The aim is to identify the pressure for which NaSbTeS (Pmm2) exhibits a lattice parameter c of 12.454 Å within 0.040 Å. The calculations employ PBE as implemented in the unnamed code. The available runs are restricted to settings of 0, 2, 4 and 6 GPa.

The first run, at 0 GPa, gives 13.285 Å.
The value obtained so far is too high. Since pressure usually shortens the lattice parameters, the next run used 2 GPa, which gave 12.815 Å.
A straight line through the last two runs reaches the target at approximately 3.5 GPa. The nearest available setting, 4 GPa, gives 12.536 Å.
Moving further in the same direction, a run at 6 GPa is performed, giving 12.341 Å.
The search concludes without a suitable setting. Between the neighbouring settings 4 GPa and 6 GPa the result passes through the target of 12.454 Å, yet neither value is within the tolerance. Of the two, 4 GPa comes closest, with 12.536 Å, and a linear estimate places the target at roughly 4.8 GPa.